In this section I look for the pressure that brings the lattice parameter c of LaYAl2O6 (I-42m) to 7.5445 Å, within 0.0020 Å, with calculations done in Quantum ESPRESSO at the PBEsol level. Only the settings 0, 1.5, 3 and 4.5 GPa were available for the runs.

I started with a run at 4.5 GPa, which gives 7.5041 Å. It is known that pressure usually shortens the lattice parameters. As the current value was too low, this pointed towards 3 GPa, and that run returned 7.5177 Å. Drawing a straight line through the last two results, the target would be reached at about 0.0 GPa. The closest setting available is 0 GPa, and it gives 7.5457 Å. This is close enough to the target of 7.5445 Å, so the search ended after three runs.